Goal: find the biaxial strain in the (001) plane at which the basal-plane Drude plasma energy of Mo (bcc) reaches 8.51 eV, within 0.03 eV. Calculations with r2SCAN in the unnamed plane-wave code are used to answer this. Only -1.6, -0.8, +0.8 and +1.6 % are available as settings for the runs.

At +1.6 %, the first calculation returns 8.35 eV.

Since the opening run already used the extreme setting and fell short, the search can only move one way from here. Running +0.8 % next: 8.52 eV. This meets the tolerance. Search finished.